My goal was a density of 6.84 g/cm³ for Mn2AlCo (F-43m), within 0.01 g/cm³, by adjusting the biaxial strain in the (001) plane. I did the calculations in MACE 0.3.16 at the MACE-MPA-0 level. Of all the settings, only 0, +0.8, +1.6 and +2.4 % are open to me for runs.

The first calculation was at 0 %. It came out at 6.94 g/cm³. The last result was too high, and since stretching a crystal usually lowers its density, +1.6 % was the sensible next setting. That run gave 6.84 g/cm³. Close enough to the target, so I stopped here.